## Searching crystals of space group Imm2 for a chosen mean nearest-neighbour distance

We are looking for a crystal with a mean nearest-neighbour distance of 2.4878 Å, within 0.0100 Å, among 12 crystals of space group Imm2. The mean nearest-neighbour distance of each candidate is calculated with EAM in LAMMPS 22 Jul 2025, one by one.

The table below gives the mean atomic mass, which is known for all candidates:

```
candidate,mean atomic mass (u)
NiPt,127
Ni3Pd,71
FeCoNiPt,92
CoCuAg,77
TiAu7Pt,180
Fe3CoNi3,58
TiAu3Pt5,179
CoCuPt,106
FeCoNi,58
Al2CoPt2,101
TaAg2W,145
Ni2PdPt2,123
```

For crystals of space group Imm2, earlier results show that mean atomic mass and mean nearest-neighbour distance tend to rise together: a higher mean atomic mass mostly means a larger mean nearest-neighbour distance. We use this to pick the next candidate.

The search begins with Ni3Pd, giving 2.5453 Å.

The result is above the target, so we turn to a crystal with a lower mean atomic mass, namely Fe3CoNi3 (58 u), which gives 2.4912 Å.

That settles it: this crystal is the one we were after.